We want to find the thickness of a film with (11-20) faces at which MgZn3SeS3 (R3m) has an electron affinity of 3.25 eV, to within 0.02 eV. The calculations are done with PBE in VASP. In this protocol, the allowed settings are fixed to 3.9, 5.9, 7.9 and 9.9 Å. Intermediate settings cannot be run.

The starting point is 7.9 Å, with a result of 3.57 eV.
That is too high. With one run we cannot tell which way to go, so a second run is made at 9.9 Å. It gives 3.61 eV.
Since the result moved away from the target, we switch sides and run at 5.9 Å, which yields 3.47 eV.
The last step went the right way but not far enough. We go further, to 3.9 Å, and obtain 3.24 eV.
That is close enough to the target, and no further run is needed.